Among 9 crystals of space group P4/nmm that contain fluorine, a crystal with a minimum direct gap of 8.21 eV, within 0.20 eV, is sought. Candidates are calculated one after the other with PBE0@PBE in GPAW. Prior to these calculations, all structures were relaxed with PBE. The mean atomic mass of each candidate is already known and is listed below.

| candidate | mean atomic mass (u) |
|---|---|
| SrZnPF | 50.74 |
| BaClF | 63.93 |
| YTeF | 78.50 |
| CaClF | 31.51 |
| BaCdBiF | 119.43 |
| CaAgOF | 45.74 |
| AgPbOF | 87.52 |
| SrAgOF | 57.62 |
| SrClF | 47.36 |

In choosing candidates, use is made of earlier results for crystals of space group P4/nmm that contain fluorine, in which a smaller minimum direct gap was mostly found where the mean atomic mass was higher. A first calculation was made for SrZnPF, giving 2.41 eV. Since the result was too low, CaClF was chosen next for its lower mean atomic mass of 31.51 u. A value of 8.22 eV was obtained. Since this crystal meets the target, it is taken as the result of the search, which required two runs.